### Density of states near the Fermi level of crystals that contain titanium: search for a target value

Target: a density of states near the Fermi level of 0.41 states/eV per atom, within 0.01 states/eV per atom. Candidates: 8 crystals that contain titanium. Method: MS2 in GPAW, one candidate per run. The crystal structures had been relaxed with PBE+D3(BJ) before these calculations. For all candidates the mean atomic mass is available in advance:

| candidate | structure | mean atomic mass (u) |
|---|---|---|
| TiSe2 | CdI2 type | 69 |
| ZrHfTiTe6 | R3 | 120 |
| TiSnTe4 | P3m1 | 113 |
| TiTe2 | CdI2 type | 101 |
| TiSnSe2S2 | P2/m | 65 |
| TiWTe2Se2 | P-6m2 | 107 |
| TiS2 | CdI2 type | 37 |
| TiSeS | P3m1 | 53 |

For crystals that contain titanium, earlier results indicate that a higher mean atomic mass mostly goes with a higher density of states near the Fermi level. The next candidate is chosen on this basis.

First run: TiSnSe2S2, with a density of states near the Fermi level of 0.19 states/eV per atom. Too low. Moving to a higher mean atomic mass, the next run is TiSnTe4 (mean atomic mass 113 u), with a result of 0.48 states/eV per atom. A straight line through the last two results puts the target at a mean atomic mass of about 101 u. Of the remaining candidates, TiTe2 comes nearest (101 u), and it gives 0.41 states/eV per atom. This is the required crystal. The search is complete after three runs.